## Screening of point defects in crystals that contain germanium for a target maximum gap near the Fermi level

The task is to identify which of 15 point defects in crystals that contain germanium has a maximum gap near the Fermi level of 1.28 eV within 0.10 eV. Candidates are calculated one after another with r2SCAN+D3(BJ), using the unnamed plane-wave code.

The distance to the site's neighbours of each candidate, known from earlier calculations, is listed in the following table.

```
candidate  crystal structure                      defect  mean distance to neighbours (Å)
Ge3N4                   P31c   B-doped, cell of 28 atoms                            1.604
ZnCu2GeS4             Pmn2_1                      25% Ga                            2.294
Cu2GeSe2S             Cmc2_1   P-doped, cell of 36 atoms                            2.254
Mg2SiGeN4               P2_1  Bi-doped, cell of 32 atoms                            2.443
ZrGeTe4               Cmc2_1  Bi-doped, cell of 36 atoms                            3.020
ZnGeN2                Pna2_1  Si-doped, cell of 32 atoms                            2.248
GeN2                    Pa-3   B-doped, cell of 24 atoms                            1.409
ZnGeAs2                I-42d  In-doped, cell of 40 atoms                            2.583
GeO2                P4_2/mnm   P-doped, cell of 48 atoms                            1.750
MgGeO3                   R-3   S-doped, cell of 40 atoms                            2.244
GeS2                    Ibam  Bi-doped, cell of 36 atoms                            2.588
CaGe2O5                 Pbam  In-doped, cell of 32 atoms                            2.102
GeBiTe3                P-31m   P-doped, cell of 30 atoms                            2.304
Cd2SiGeO6                 R3  Ga-doped, cell of 40 atoms                            1.977
BaGeB2O6                 R-3                      25% Al                            1.765
```

The choice of the next candidate was guided by earlier results for point defects in crystals that contain germanium, according to which the maximum gap near the Fermi level mostly falls as the distance to the site's neighbours rises. Starting with P-doped GeO2, a value of 2.34 eV is obtained. As the value exceeds the target, a candidate with a larger distance to the site's neighbours is chosen, namely In-doped CaGe2O5 (2.102 Å), which yields 3.19 eV. The result for In-doped CaGe2O5 departs from the target despite the rule of thumb. Since the distance to the site's neighbours is evidently not all that matters, the search is continued with the remaining candidates. A crystal with a larger distance to the site's neighbours is required because the result lies above the target. Bi-doped GeS2, with a distance to the site's neighbours of 2.588 Å, is calculated next and gives 1.31 eV. This is within the tolerance of the target, 1.28 eV, and this crystal is therefore identified as the one sought. The search ended after three runs.